ZnSe (zinc blende): finding the biaxial strain in the (001) plane that gives the wanted volume per atom

I wanted the biaxial strain in the (001) plane at which ZnSe (zinc blende) has a volume per atom of 23.209 Å³, to within 0.030 Å³. To find it, I ran Stillinger-Weber in LAMMPS 22 Jul 2025. Runs are possible at 0, +0.75, +1.5 and +2.25 % and at no other settings.

Starting at 0 %, I get 22.773 Å³. The result so far is too low. Since stretching a crystal usually gives it more volume, I moved to +0.75 %, which gives 22.940 Å³.

A straight line through the last two runs reaches the target at about +1.96 %. The nearest setting available is +2.25 %, which gives 23.267 Å³. Since +0.75 % and +2.25 % bracket the target, the next run is at +1.5 %, between them, giving 23.105 Å³. Result of the search: no setting fits. 23.209 Å³ falls between the results for the neighbouring settings +1.5 % and +2.25 %, outside the tolerance of both. Closest is +2.25 % (23.267 Å³). A straight line through the two results crosses the target at about +1.98 %.